We sought, among 16 films with (100) faces, a crystal with a work function of 5.85 eV to within 0.09 eV. Candidates were calculated one after another with PBE using GPAW. Values of the mean nearest-neighbour distance from earlier calculations are collected for all candidates in the following table.

```
candidate      crystal structure    film  mean nearest-neighbour distance (Å)
BaAl4(100)                I4/mmm  13.7 Å                                2.858
TaAsP(100)                  C2/m   8.0 Å                                2.522
WO2(100)                  rutile  12.5 Å                                1.946
FeCl2(100)                rutile   5.9 Å                                2.370
TaNbP2(100)                 Imm2   6.7 Å                                2.465
TiAl4Cu(100)              P4/nmm   6.0 Å                                2.532
PdPtF8(100)                   C2  13.5 Å                                1.919
Ni2WMo2(100)                C2/m  11.9 Å                                2.559
Co3PdGe4(100)               C2/m   5.8 Å                                2.377
PtSi(100)                   Pnma   8.5 Å                                2.406
CoPtSiGe(100)               P2_1  14.4 Å                                2.378
NbWO4(100)                 I-4m2   6.0 Å                                1.959
NiRuGe2(100)                P2_1   4.8 Å                                2.429
YAlGe(100)                  Cmcm   4.1 Å                                2.734
CaBe2Ge2(100)             P4/nmm   4.0 Å                                2.406
NiRuSiGe(100)               P2_1   4.7 Å                                2.415
```

Among films with (100) faces, a larger mean nearest-neighbour distance has mostly been found together with a smaller work function in earlier results, and the selection of candidates was guided accordingly.

For TaNbP2(100), the first candidate, the calculation yields 4.67 eV.

Since the result is too low, FeCl2(100), whose mean nearest-neighbour distance is smaller at 2.370 Å, was calculated next, giving 5.58 eV.

As the result falls short of the target, we turned to a crystal with a smaller mean nearest-neighbour distance, namely NbWO4(100) (1.959 Å), which yields 4.15 eV.

The result for NbWO4(100) runs counter to the rule of thumb, and the mean nearest-neighbour distance therefore cannot be the only consideration. To raise the result, we selected a crystal with a smaller mean nearest-neighbour distance: PdPtF8(100), at 1.919 Å. Its calculation yields 8.55 eV.

To lower the result, we selected a crystal with a larger mean nearest-neighbour distance: WO2(100), at 1.946 Å. Its calculation yields 5.89 eV.

As this value matches the target within the tolerance, the search ends with this crystal, after five runs in total.